The task is to find which of 8 crystals of space group R3 has a degree of spin polarisation near the Fermi level of 42.82 %, to within 2.00 %. We work through the candidates one by one. The calculations use LDA in CP2K 2026.2. Before these calculations, the structures had been relaxed with a different method, PBEsol.

For each candidate, the mean atomic mass is known in advance. The values are listed here.

| candidate | mean atomic mass (u) |
|---|---|
| MnCo3Sn3Pb | 99 |
| Mn3FeSi4 | 42 |
| Cu2SiGeO6 | 32 |
| TiAl3O6 | 22 |
| TiCr3O6 | 30 |
| TiIn3O6 | 49 |
| AlNiBi2O6 | 60 |
| MgCuGeSnO6 | 38 |

The choice was guided by earlier results for crystals of space group R3. In that group, those with a higher mean atomic mass mostly have a lower degree of spin polarisation near the Fermi level. First we calculate AlNiBi2O6. It gives 99.17 %. The value is too high, so the next crystal needs a higher mean atomic mass. We try MnCo3Sn3Pb (99 u) and get 41.59 %. The value is close enough to 42.82 %. This crystal is the answer.